**Searching crystals that contain yttrium for a given effective electron mass**

This search goes through 10 crystals that contain yttrium for an effective electron mass of 0.18 mₑ, within 0.03 mₑ. r2SCAN calculations in VASP 6.6.1 treat one candidate at a time. The crystal structures were relaxed beforehand with PBE. The table lists the band gap of each candidate, taken from earlier calculations.

| candidate | band gap (eV) |
|---|---|
| YAl2BiO6 (I-42m) | 3.14 |
| YTaO4 (I4_1md) | 3.76 |
| LuYAl2O6 (P-3m1) | 4.27 |
| Y2GaInO6 (P-6m2) | 2.68 |
| YAlGa4N6 (P3m1) | 2.15 |
| LuYO3 (R3c) | 5.12 |
| YGa2N3 (P3m1) | 1.77 |
| Y4MgZnSe8 (F-43m) | 1.16 |
| YScSi2O7 (C2) | 5.20 |
| KYHf2O6 (Fm-3m) | 3.07 |

Among crystals that contain yttrium, a larger band gap has mostly gone with a larger effective electron mass in earlier results. The choice follows this trend. The first candidate is YAl2BiO6, with an effective electron mass of 0.32 mₑ. The last result is too high. A smaller band gap points to Y2GaInO6 (2.68 eV), which gives 0.40 mₑ. Y2GaInO6 goes against the rule of thumb: its result lies further from the target. The band gap alone does not decide. The search goes on. Since the value is too high, YAlGa4N6 is tried next for its smaller band gap of 2.15 eV. It gives 0.20 mₑ. The result lies within the tolerance, so this is the crystal being sought.